We ask at which pressure the density of Ba2LaRuO6 (P-1) reaches 6.90 g/cm³, within 0.03 g/cm³, and answer this with HSE06 calculations in the unnamed code. Runs are available at 0, 4, 8 and 16 GPa and at no other settings.

Our first calculation was done at 0 GPa. It yields 6.53 g/cm³. The value so far is too low. Since pressure raises the density, the next run moved to 8 GPa, which gave 6.89 g/cm³. This is close enough to 6.90 g/cm³ to satisfy the tolerance, and the search stops at this point.